Here is how I searched 13 sheets that contain chlorine for an electron affinity of 5.4 eV, within 0.1 eV. The runs used PBE+D3(BJ) in the unnamed plane-wave code, one candidate at a time.

Earlier calculations give the mean nearest-neighbour distance for each candidate:

| candidate | form | mean nearest-neighbour distance (Å) |
|---|---|---|
| CdCl2 | 3 layers | 2.4918 |
| NiCl2 | single layer | 2.3890 |
| MgCdCl4 | 2 layers | 2.5434 |
| Re3Se4Cl | single layer | 2.4786 |
| LuYCl6 | 3 layers | 2.6012 |
| NaNbCl6 | 2 layers | 2.4157 |
| GaTeCl | 2 layers | 2.3512 |
| AlCl3 | 4 layers | 2.3312 |
| PdPtCl4 | 2 layers | 2.3124 |
| MgCl2 | parallel, Cl over Mg | 2.5061 |
| Zr2TiSnN4Cl4 | single layer | 2.2020 |
| CuCl2 | single layer | 2.2840 |
| LiBiBr2Cl2 | 2 layers | 2.6639 |

The choice follows a trend seen for sheets that contain chlorine: where the mean nearest-neighbour distance is larger, the electron affinity is mostly smaller.

First up was Re3Se4Cl. The result was 5.1 eV. The value was too low, so the next candidate needed a smaller mean nearest-neighbour distance. NaNbCl6 has 2.4157 Å. Its result was 5.4 eV. This one fits, so I stopped here.